At which biaxial strain in the (11-20) plane does the band gap of YSc3In4N8 (P3m1) reach 1.352 eV, within 0.010 eV? We answer this with calculations using LAK in VASP. The structures used here come from an earlier relaxation with r2SCAN. Settings in between cannot be run. The allowed settings are -3, -2, -1 and 0 %.

We begin with 0 %. This gives 1.570 eV.

The first run used the setting at one end of the range, and its result was too high. Only settings on one side of it are left. The next run uses -1 %. It gives 1.504 eV.

A straight line through the last two runs reaches the target at about -3.3 %. The nearest available setting is -3 %. It gives 1.348 eV.

The result agrees with 1.352 eV within the tolerance. The search ends after three runs.